# Mean nearest-neighbour distance among crystals of space group R-3m

Our aim was to find a candidate among 13 crystals of space group R-3m with a mean nearest-neighbour distance within 0.04 Å of 2.41 Å. The calculations were done one crystal at a time in UPET with PET-OMat-S+D3(BJ). The table below lists the mean atomic mass of each candidate, which we already know.

```
candidate,mean atomic mass (u)
MgAl2Se4,56.3
InTe,121.2
Nb3Br8,83.5
CdCl2,61.1
NaInSe2,73.9
LiICl2,51.2
NaSbTe2,100.0
Bi2Se2S,121.6
Na4HgP2,50.6
Si3Ge3N8,29.6
Sc4C3,30.8
AlInCu2O4,41.6
Al3Ga4InN8,36.7
```

To pick candidates, we used a trend from earlier results for crystals of space group R-3m. There, a higher mean atomic mass mostly comes with a larger mean nearest-neighbour distance.

For NaSbTe2, our first candidate, we get a mean nearest-neighbour distance of 3.09 Å.

This is higher than we want, so we went to AlInCu2O4, whose mean atomic mass of 41.6 u is lower. We get 1.90 Å.

A linear estimate based on the last two results gives a mean atomic mass of about 66.6 u. Of the remaining crystals, CdCl2 is closest at 61.1 u, and its result is 2.66 Å.

A straight line through the last two results puts the target at a mean atomic mass of about 54.7 u. Of the candidates left, MgAl2Se4 comes nearest (56.3 u), and it gives 2.40 Å.

This meets the target: MgAl2Se4 gives 2.40 Å, which is close enough to 2.41 Å. We needed four runs in total.